Which biaxial strain in the (0001) plane gives Cr4Mo4CN7 (P3m1) a mean nearest-neighbour distance of 2.0931 Å, to within 0.0010 Å? PET-MAD-S 1.6 runs in UPET 0.3.1 settle this. Runs are possible only at the following settings: 0, +0.8, +1.6 and +2.4 %.

The first run, at 0 %, gives 2.0780 Å. So far the value is too low, and stretching a crystal usually moves its atoms apart. Hence the next run uses +0.8 %. Result: 2.0859 Å. Drawing a straight line through the last two results puts the target near +1.53 %. The run at +1.6 %, the nearest setting, gives 2.0932 Å. This lies within the tolerance of the target, so no further run is needed. Total: three runs.